This search determines the biaxial strain in its plane that brings the band gap of ZrHfSe2S2 (single layer) to 0.83 eV, within 0.02 eV. Calculations use revPBE and are performed in GPAW. The geometries are those obtained from an earlier relaxation with PBE. Runs are available only at the following settings: -1, 0, +1 and +2 %.

At 0 %, the calculated value is 0.62 eV. Result too low. To establish the direction, the next run is at -1 %: 0.50 eV. A straight line through the two most recent results crosses the target at approximately +1.7 %. Calculated at +2 %: 0.84 eV. This value lies within the tolerance around the target of 0.83 eV, so the search stops here.